### Finding the biaxial strain in the (001) plane that gives ScAlGaN3 (I4mm) a chosen density

For ScAlGaN3 (I4mm), we look for the biaxial strain in the (001) plane at which the density equals 5.35 g/cm³ within 0.01 g/cm³. Each run uses MS2 in GPAW 26.7.0. We can run the calculation only at -3, -2, -1 and 0 %.

The search opens with a run at 0 %. It yields 5.16 g/cm³. The value so far is too low. Since stretching a crystal usually lowers its density, the next run moves to -1 %, which gives 5.23 g/cm³.

A straight line through the two latest runs meets the target near -2.7 %. The closest setting on offer is -3 %. It returns 5.35 g/cm³. That meets the target: at -3 % the value is 5.35 g/cm³, after three runs.